## Picking one of the crystals of space group P4/mmm by its Debye temperature

We search 9 crystals of space group P4/mmm for a Debye temperature of 554 K, allowing a deviation of 20 K. The calculations, one candidate at a time, use PBEsol in CP2K.

The table below lists the mean nearest-neighbour distance of every candidate, taken from earlier calculations.

```
candidate  mean nearest-neighbour distance (Å)
HfTiC2                                   2.231
HfZn2Ge                                  2.782
MnPt                                     2.691
Al2RhRu                                  2.574
LiBi                                     3.189
HfTaC2                                   2.249
GePbTeSe                                 3.025
LiPb                                     3.089
AuSn                                     3.051
```

The choice of candidates is guided by earlier results for crystals of space group P4/mmm, in which a larger mean nearest-neighbour distance mostly comes with a lower Debye temperature. As a first candidate we take HfTiC2, which gives 661 K. Since we are above the target, the next candidate should have a larger mean nearest-neighbour distance. We choose Al2RhRu, whose mean nearest-neighbour distance is 2.574 Å, and get 543 K. This matches the target of 554 K, so the search stops after two runs.